Setting the density of Cu2NF (P-4m2) by varying the pressure

We search for the pressure that sets the density of Cu2NF (P-4m2) to 6.388 g/cm³ within 0.030 g/cm³. Each run uses r2SCAN in VASP. Calculations are available only at 0, 5, 10 and 15 GPa.

At 0 GPa, the first calculation yields 5.728 g/cm³. The result to date is too low. The next step follows from the fact that pressure raises the density. Setting 5 GPa gives 5.971 g/cm³. A linear estimate from the last two runs points to about 13.6 GPa. We run the closest available setting, 15 GPa. This yields 6.387 g/cm³. The target, 6.388 g/cm³, is thus met within the tolerance. In total the search took three runs.